# Determination of the pressure that yields a prescribed electronic permittivity in Ba2ZrSnO6 (P4/mmm)

For Ba2ZrSnO6 (P4/mmm), the pressure giving an electronic permittivity of 4.61 within 0.01 is searched for, using PBE as implemented in VASP. The settings considered here are restricted to 0, 3, 6 and 12 GPa.

The first run, at 0 GPa, yields 4.70. Since the result at the outermost setting already exceeded the target, only settings on one side were left. The calculation was then repeated with 3 GPa, which gave 4.66. From a straight line through the two most recent results, the target is expected at about 6.7 GPa. The run is made at 6 GPa, the nearest available setting, and gives 4.64. A linear estimate from the last two runs places the target near 10.5 GPa. The closest setting available is 12 GPa, and it yields 4.61. With this value, the target of 4.61 is met within the tolerance, so the search was ended after four runs.